Which of the crystals that contain rubidium has the wanted band gap

Using HSE06 in VASP, we calculate the band gap of 9 crystals that contain rubidium one by one until a value of 5.13 eV, within 0.20 eV, is found. The geometries entering these calculations come from an earlier relaxation with PBE.

Before the search begins, the mean atomic mass is known for all candidates. The values are listed below.

| candidate | mean atomic mass (u) |
|---|---|
| RbKAl2Ge2O8 (P3) | 32.27 |
| Rb3TiF7 (P4/mbm) | 39.75 |
| Rb2NaFeF6 (Fm-3m) | 36.38 |
| RbLaSn2O6 (P4/mmm) | 55.78 |
| RbTlSn2I6 (P4/mmm) | 128.87 |
| Rb2PtS2 (Immm) | 86.03 |
| RbLiTe2 (P6_3/mmc) | 86.90 |
| CsRbHfCl6 (F-43m) | 67.73 |
| Rb2InAuBr6 (Fm-3m) | 96.22 |

Among crystals that contain rubidium, a higher mean atomic mass mostly goes with a smaller band gap, as earlier results show. This tells us which candidates to try first. The search opens with RbLiTe2, which gives 0.76 eV. The result lies below the target, and we therefore turn to a crystal with a lower mean atomic mass: RbKAl2Ge2O8, whose mean atomic mass is 32.27 u. It gives 5.38 eV. From a straight line through the two latest results, the target should be near a mean atomic mass of 35.23 u. The nearest candidate left is Rb2NaFeF6, at 36.38 u, with a result of 5.13 eV. The result agrees with the target within the tolerance, so the search ends with this crystal.